To find the biaxial strain in the (001) plane at which SiC (zinc blende) has a volume per atom of 10.36 Å³, within 0.02 Å³, a series of PBE calculations was run in the unnamed plane-wave code. Only the settings -3, -2, -1 and 0 % were available for the runs.

The search begins at 0 %, with a result of 10.50 Å³.

At this point the result is too high. It is known that stretching a crystal usually gives it more volume. This points the search toward -2 %, where the value is 10.22 Å³.

A straight line through the last two runs reaches the target at about -1.0 %. The nearest available setting is -1 %, which gives 10.36 Å³.

That value is close enough to the target of 10.36 Å³, and no further runs are needed.